The aim is to find the biaxial strain in the (111) plane at which the phonon-limited hole mobility at 300 K in the strained plane of GaP (zinc blende) reaches 426.14 cm²/(V s), to within 10.00 cm²/(V s). Calculations with PBEsol in Quantum ESPRESSO 7.5 are used for this. Mobilities combine HSE06 bands (VASP) with GGA electron–phonon couplings (Quantum ESPRESSO). The available settings are limited to -3, -2, -1 and 0 %.

The first run, at 0 %, gives 235.38 cm²/(V s). An extreme setting was tried first and gave too low a value. The remaining options all lie on one side, so -2 % comes next: 464.62 cm²/(V s). Since the results at -2 % and 0 % bracket the target, -1 % is tried next and gives 405.16 cm²/(V s). Neither -2 % nor -1 %, adjacent among the available settings, lands within the tolerance of the target value, though 426.14 cm²/(V s) lies between their results. Closest: -1 %, giving 405.16 cm²/(V s). Interpolating linearly gives roughly -1.4 %.